### Crystals that contain titanium and their formation energies: finding the one we needed

The question was which of 14 crystals that contain titanium had a formation energy of -2.74 eV/atom, within 0.10 eV/atom. We calculated the formation energy one candidate at a time, with LDA in VASP 6.6.1. Earlier calculations had already given us the mean nearest-neighbour distance of all the candidates. They are listed here.

| candidate | structure | mean nearest-neighbour distance (Å) |
|---|---|---|
| TiTaN | P4/nmm | 2.121 |
| Ca2ZrTiS2O4 | I4mm | 2.100 |
| ZrTiC2 | P6_3mc | 2.020 |
| ZrTiMn2O6 | R3 | 1.972 |
| LaTi3B | Pm-3m | 2.383 |
| TiFeIrRe | P4mm | 2.494 |
| TiTaAl4 | P2/m | 2.685 |
| HfTiO4 | P2/c | 1.931 |
| Hf2TiNbO8 | Cmm2 | 1.994 |
| Ti5Nb3 | Pm | 2.695 |
| HfTiGe2O8 | I-4m2 | 1.805 |
| ZrTiCN | R3m | 2.182 |
| TiNbRu2 | Heusler | 2.663 |
| TiO | C2/m | 2.003 |

We relied on a trend from earlier results for crystals that contain titanium: a larger mean nearest-neighbour distance mostly came with a higher formation energy.

The search began with LaTi3B, at 0.09 eV/atom. Since the result was above the target, we moved to a smaller mean nearest-neighbour distance and took HfTiGe2O8 (1.805 Å), which gave -2.75 eV/atom. That matched -2.74 eV/atom, which made this the crystal we had been after.